# Picking a crystal by formation energy among crystals that contain cobalt

I wanted one of 14 crystals that contain cobalt with a formation energy of -0.49 eV/atom, within 0.05 eV/atom. The candidates were calculated one by one with PBEsol in VASP.

For each candidate, the mean atomic mass is already available:

| candidate | mean atomic mass (u) |
|---|---|
| Co2NiSiGe (P3m1) | 55.5 |
| AlCo2O4 (spinel) | 29.8 |
| AlGaCo2 (P4/mmm) | 53.6 |
| Ti2CoCu (P4mm) | 54.6 |
| Co3PtSi8 (Cmmm) | 49.7 |
| ZnCoPt2O4 (P2/m) | 72.3 |
| CoRu3 (Imm2) | 90.5 |
| CoNi3Si8 (Pm-3m) | 38.3 |
| Fe2Co3Ni3 (P-4m2) | 58.1 |
| FeCoNiPd (Pmmm) | 70.0 |
| CoCuSiGe (Pm) | 55.8 |
| MnCoNi2B2 (Cm) | 42.1 |
| Co2W (P-3m1) | 100.6 |
| MnInCo (half-Heusler) | 76.2 |

What helps here is that, in earlier results for crystals that contain cobalt, a higher mean atomic mass has mostly come with a higher formation energy. So the mean atomic mass can guide which one to check. AlCo2O4 comes first, at -1.60 eV/atom. Since the result is below the target, I picked a crystal with a higher mean atomic mass, FeCoNiPd with 70.0 u, and got -0.01 eV/atom. A straight-line fit to the last two points suggests a mean atomic mass of about 57.9 u. That makes Fe2Co3Ni3 (58.1 u) the best remaining pick, and it comes out at -0.04 eV/atom. That's above the target. Next is CoNi3Si8, whose mean atomic mass is lower at 38.3 u, and it gives -0.52 eV/atom. This crystal fits -0.49 eV/atom, which means the search is over after four runs.